Calculations with PBE in VASP are made one candidate at a time, to find which of 10 films that contain lithium has a work function of 5.50 eV, within 0.06 eV.

As a starting point, here is the mean nearest-neighbour distance of each candidate from earlier calculations.

| candidate | crystal structure | film | mean nearest-neighbour distance (Å) |
|---|---|---|---|
| Na2LiSn(10-10) | P6_3/mmc | 8.7 Å | 2.95 |
| Li2LuMg(110) | Heusler | 12.5 Å | 2.98 |
| LiCoAs(100) | P4/nmm | 9.4 Å | 2.41 |
| Li3Be5In2As5(100) | – | 9 Å, In at the surface | 2.44 |
| LiPd3(111) | Cu3Au type | 4.5 Å | 2.71 |
| LiAl3(100) | I4/mmm | 10.1 Å | 2.80 |
| LiO2(001) | Pnnm | 6.6 Å | 1.57 |
| LiC6(10-10) | P6/mmm | 7.5 Å | 1.49 |
| LiCdNi2P2(100) | – | 8 Å, Cd at the surface | 2.35 |
| LiAg(110) | CsCl type | 13.4 Å | 2.72 |

For films that contain lithium, earlier calculations suggest that the work function is mostly smaller when the mean nearest-neighbour distance is larger. The choice of candidates follows that trend.

To begin, LiAl3(100) is calculated. Its work function is 4.04 eV. To bring the value up, a crystal with a smaller mean nearest-neighbour distance is chosen: LiO2(001), at 1.57 Å. It gives 4.85 eV. Since the value is below the target, LiC6(10-10) follows, its mean nearest-neighbour distance of 1.49 Å being smaller. It returns 5.52 eV. This crystal fits, and the search ends here.